# Screening crystals of space group C2 by band gap

Among 9 crystals of space group C2, one with a band gap of 0.65 eV, within 0.10 eV, is wanted. The calculations are done with HSE06@PBE in GPAW 26.7.0, candidate by candidate. The structures used here come from an earlier relaxation with PBE+D3(BJ), not with the method of the present calculations. The following table shows the known mean atomic mass of each candidate.

| candidate | mean atomic mass (u) |
|---|---|
| TeSe11 | 83 |
| TeSeO6 | 38 |
| SiPbCl6 | 56 |
| InPTe2S2 | 78 |
| InB5Sb3N3 | 48 |
| Cd3SeS2 | 80 |
| As4S3O3 | 44 |
| SiSnPb2Cl12 | 62 |
| TeSe5 | 87 |

For crystals of space group C2, a higher mean atomic mass has mostly gone together with a smaller band gap in earlier results, and this helps us decide which candidate to try.

We begin with InPTe2S2. Its band gap comes out as 0.95 eV. That is too high. Moving to a higher mean atomic mass, we take TeSe11, whose mean atomic mass is 83 u. Its result is 0.86 eV. Too high. The next choice is TeSe5, with a higher mean atomic mass of 87 u, and it yields 0.63 eV. The search ends here, as this crystal matches what we were looking for.